# Strain normal to the plane of NaLiTe2 (P6_3/mmc) as a function of biaxial strain in the (0001) plane

The search determines the biaxial strain in the (0001) plane at which the strain normal to the plane of NaLiTe2 (P6_3/mmc) reaches -0.22 % to within 0.04 %, using PBEsol calculations in GPAW. The runs are restricted to -1.5, -0.75, +0.75 and +1.5 %.

Initially, at -0.75 %, the value is 0.19 %.

It is known that a crystal that is stretched in a plane usually gets thinner across it. As the value obtained so far is too high, +0.75 % is chosen next and yields -0.19 %.

The target of -0.22 % is thus met within the tolerance.